The question here is at which pressure the Young's modulus of BeTe (zinc blende) reaches 115.2 GPa, within 0.7 GPa. We answer it with PBEsol calculations in Quantum ESPRESSO 7.5. Calculations are possible at 0, 2, 4 and 6 GPa, and at no other settings.

Running at 0 GPa first, we obtain 101.2 GPa.
With the first run at the end of the range already too low, every remaining candidate lies on one side. The workflow picks 2 GPa and obtains 106.7 GPa.
A straight line through the last two runs reaches the target at about 5.1 GPa. The nearest available setting is 6 GPa, which gives 115.6 GPa.
That is close enough to 115.2 GPa, and the search ends after three runs.